For Al3In2As3P2 (R3m), the pressure is sought at which the lattice parameter a equals 3.9981 Å within a tolerance of 0.0060 Å. The calculations are done with r2SCAN+D4 in the unnamed code. Runs are possible at 0, 2, 4 and 8 GPa, and at no intermediate or other setting.

Starting at 0 GPa, the calculation gives 4.0618 Å. The result so far is too high, and since pressure usually shortens the lattice parameters, the setting 4 GPa is the appropriate next step. It gives 3.9952 Å. This is within the tolerance, and the search ends here. By interpolation between the runs, a value of exactly 3.9981 Å corresponds to about 3.83 GPa.